At which biaxial strain in the (0001) plane does the volume per atom of TaWSe4 (P-6m2) reach 20.771 Å³, within 0.020 Å³? This is answered with PBE+D3(BJ) calculations in VASP. Runs are available only at 0, +0.5, +1 and +1.5 %.

The first run, at 0 %, gives 20.484 Å³. The last result was too low. Given that stretching a crystal usually gives it more volume, +0.5 % is chosen next. It yields 20.623 Å³. From a straight line through the two latest results, the target is expected near +1.03 %. At +1 %, the nearest setting available, the result is 20.763 Å³. The target was 20.771 Å³. This result is within tolerance, and the search stops here.